The task is to find, among 14 crystals that contain palladium, one with a density of states near the Fermi level of 0.316 states/eV per atom, give or take 0.010 states/eV per atom. Each candidate is calculated in turn with PBE+D3(BJ) in GPAW 26.7.0. Each candidate's mean nearest-neighbour distance is already known from past calculations. The table gathers them in one place.

| candidate | structure | mean nearest-neighbour distance (Å) |
|---|---|---|
| TiPdMoS6 | Cm | 2.38 |
| Ta2PdSe6 | C2/m | 2.53 |
| HfPdTe2Se2 | Pm | 2.63 |
| Pd3TeSe5 | P3m1 | 2.56 |
| PdPtS4 | P2/m | 2.39 |
| HfPd2Te4Se2 | P3m1 | 2.69 |
| Pd2Te2SeS | P3m1 | 2.58 |
| PdAsSe | Immm | 2.65 |
| TaNbPdS6 | Cm | 2.40 |
| PdAs2 | I4/mmm | 2.71 |
| Ta2PdSe4S2 | C2/m | 2.47 |
| Ta2PdS6 | C2/m | 2.40 |
| NiPdTe4 | P2/m | 2.60 |
| TaNbPdSe6 | Cm | 2.53 |

For crystals that contain palladium, the mean nearest-neighbour distance and the density of states near the Fermi level tend to rise together. Earlier results show that a larger mean nearest-neighbour distance mostly means a higher density of states near the Fermi level. The search follows that hint.

The first candidate is TaNbPdSe6. Its density of states near the Fermi level comes out at 0.191 states/eV per atom.

The result is too low. The next pick is HfPdTe2Se2, with a larger mean nearest-neighbour distance of 2.63 Å. It returns 0.315 states/eV per atom.

That makes this crystal the answer. It took two runs to find it.